The task: find, among 11 films that contain mercury, one with an electron affinity of 5.1 eV, to within 0.1 eV. Each candidate is calculated separately with PBE in GPAW. The table lists the band gap for each candidate. These values come from earlier calculations.

<table>
<tr><th>candidate</th><th>crystal structure</th><th>film</th><th>band gap (eV)</th></tr>
<tr><td>MgZn2HgO4(11-20)</td><td>P3m1</td><td>8.4 Å</td><td>0.8</td></tr>
<tr><td>ZnHgTeS(11-20)</td><td>R3m</td><td>4.3 Å</td><td>1.7</td></tr>
<tr><td>Hg2PBr(11-20)</td><td>R3m</td><td>4.3 Å</td><td>2.0</td></tr>
<tr><td>Zn2CdHgS4(11-20)</td><td>P3m1</td><td>6.0 Å</td><td>1.9</td></tr>
<tr><td>CdHgSeS(11-20)</td><td>P3m1</td><td>4.3 Å</td><td>1.9</td></tr>
<tr><td>Zn2Hg3Te4Se(010)</td><td>Cm</td><td>4.5 Å</td><td>1.6</td></tr>
<tr><td>HgS(10-10)</td><td>P6_3mc</td><td>7.4 Å</td><td>0.6</td></tr>
<tr><td>Hg2SeS(11-20)</td><td>P3m1</td><td>4.3 Å</td><td>1.5</td></tr>
<tr><td>Mg2CdHgTe4(010)</td><td>Cm</td><td>4.7 Å</td><td>2.2</td></tr>
<tr><td>Cd2HgTe3(100)</td><td>I-4m2</td><td>9.4 Å</td><td>1.1</td></tr>
<tr><td>CdHgS2(11-20)</td><td>R3m</td><td>4.2 Å</td><td>1.6</td></tr>
</table>

For films that contain mercury, a larger band gap mostly means a smaller electron affinity. We use this to choose the next candidate. We calculate Cd2HgTe3(100) first. It gives 4.1 eV. Too low. We move to a smaller band gap and pick HgS(10-10), whose band gap is 0.6 eV. This gives 5.0 eV. So the search ends with this crystal, close enough to 5.1 eV.